A maximum zone-centre phonon frequency without LO shift of 175 cm⁻¹ is wanted, within 20 cm⁻¹. The candidates are 11 crystals of four elements. Each is calculated in turn, with PBEsol in SIESTA.

Earlier work provides mean nearest-neighbour distance for each candidate, as listed in the following table.

| candidate | mean nearest-neighbour distance (Å) |
|---|---|
| Ti4CdP4S (I4/mmm) | 2.410 |
| NiPdPtRu (Pmmm) | 2.661 |
| Ga2In2SbP3 (Amm2) | 2.478 |
| InBSbAs (Pmm2) | 2.294 |
| GaIn2As2P (P3m1) | 2.531 |
| TiAlCoCu (P4mm) | 2.497 |
| Li2TaSbO6 (R3) | 1.971 |
| CaZn2SbN (Pmmm) | 2.331 |
| MgCd3SeS3 (R3m) | 2.493 |
| HgGeTeS (P4/mmm) | 2.842 |
| Mg2GaCuSe4 (I-42m) | 2.482 |

Earlier results are available for crystals of four elements. They show that those with a larger mean nearest-neighbour distance mostly have a lower maximum zone-centre phonon frequency without LO shift, and the candidates are chosen accordingly.

1. The first choice is CaZn2SbN, with a result of 384 cm⁻¹.
2. This is too high. So a crystal with a larger mean nearest-neighbour distance is taken next: GaIn2As2P, with 2.531 Å. It gives 317 cm⁻¹.
3. Too high a value is found. Next comes NiPdPtRu, whose mean nearest-neighbour distance is larger, at 2.661 Å. The result is 243 cm⁻¹.
4. The target is placed at a mean nearest-neighbour distance of about 2.780 Å by a straight line. The nearest candidate left is HgGeTeS, with 2.842 Å. It gives 173 cm⁻¹.

The crystal sought has therefore been found.